# Zn2Cd2SeS3 (P3m1): adjusting the biaxial strain in the (0001) plane to obtain a set density

Using Stillinger-Weber in LAMMPS, we searched for the biaxial strain in the (0001) plane at which the density of Zn2Cd2SeS3 (P3m1) came to 4.92 g/cm³, within 0.02 g/cm³. The only settings at which runs could be carried out were -3, -1.5, 0, +1.5 and +3 %.

The first setting tried was 0 %, and the result was 4.77 g/cm³.
At this point the value was too low. From physics, stretching a crystal usually lowers its density. Following this, -1.5 % was run next and gave 4.88 g/cm³.
The direction was right but the step was too small. A run further on, at -3 %, gave 4.98 g/cm³.
The search ended without a suitable setting. The target of 4.92 g/cm³ lay between the results for -3 % and -1.5 %, which are neighbouring settings, but neither result was within the tolerance. The closer one was -1.5 %, with 4.88 g/cm³, and a straight line between the two results reached the target at about -2.1 %.

The runs were recorded in the table below in the same order as they were made.

```
strain (%)  density (g/cm³)
0                      4.77
-1.5                   4.88
-3                     4.98
```